Finding the strain along [0001] under uniaxial stress at which AlBiO3 (R3c) has a given transverse strain

Exercise: at which strain along [0001] under uniaxial stress does the transverse strain of AlBiO3 (R3c) reach -0.14 %, within 0.03 %? We answer this with calculations using PBEsol in Quantum ESPRESSO 7.5. A calculation is possible at -2.4, -1.2, +1.2 and +2.4 %, but at no other setting.

The first setting is +2.4 %. The value there is -0.27 %. We have a value that is too low. It is known that a crystal that is stretched in one direction usually shrinks across it. This points to -1.2 % as the next setting. That run gives 0.15 %.

A linear estimate from the last two runs gives about +1.3 %. The nearest available setting is +1.2 %. There we get -0.14 %. This value is close enough to the target of -0.14 %. The search stops here.